Which pressure gives GaInAsP (Pmm2) a minimum direct gap of 1.64 eV within 0.01 eV? Runs with QSGW in VASP answer this. Before these calculations, all structures were relaxed with HSE06. The available settings are limited to 0, 0.5, 1 and 2 GPa.

First run at 0 GPa gives 1.47 eV. Since the first run, at an extreme setting, fell short, the remaining candidates all lie on one side. 0.5 GPa gives 1.51 eV. The last two runs, joined by a straight line, put the target near 2.12 GPa. At 2 GPa, the closest setting available: 1.64 eV. The search is complete after three runs, as this result lies within tolerance.